This section records a search for the biaxial strain in the (0001) plane at which the maximum zone-centre phonon frequency without LO shift of ZrSiC2 (P3m1) equals 858.23 cm⁻¹ to within 1.00 cm⁻¹. All runs used PBEsol in Quantum ESPRESSO. The answer has to come from runs at -2, -1, 0, +1 and +2 %, as I cannot run at any other setting.

At 0 %, the first run gives 846.84 cm⁻¹. Too low, but from one run alone I could not tell which way to move. A second run at +1 % gives 841.75 cm⁻¹.

Taking the last two runs and joining them by a straight line gives about -2.2 % for the target. Running -2 %, the closest available, gives 857.63 cm⁻¹. With this result the search is finished, after three runs in total.